To locate the biaxial strain in the (0001) plane giving a density of 6.999 g/cm³ (within 0.008 g/cm³) for Nb3Te4 (P6_3/m), a series of SevenNet-l3i5 calculations was run in SevenNet. The grid of settings comprised 0, +0.5, +1 and +1.5 % only.

The search began at 0 %, where the value was 7.066 g/cm³. The value obtained so far was too high. Since stretching a crystal usually lowers its density, the next run used +0.5 %, which gave 7.025 g/cm³.

According to a linear estimate based on the last two runs, the target lay at about +0.82 %. The next run was therefore made at +1 %, giving 6.983 g/cm³. No setting met the tolerance. The target of 6.999 g/cm³ lay between the results for +0.5 % and +1 %, which are neighbouring settings, but neither result was close enough. The closer one was +1 %, with 6.983 g/cm³. Linear interpolation between the two results placed the target at about +0.81 %.

For reference, the runs were collected in the table below, arranged in the sequence in which they were made.

| strain (%) | density (g/cm³) |
|---|---|
| 0 | 7.066 |
| 0.5 | 7.025 |
| 1 | 6.983 |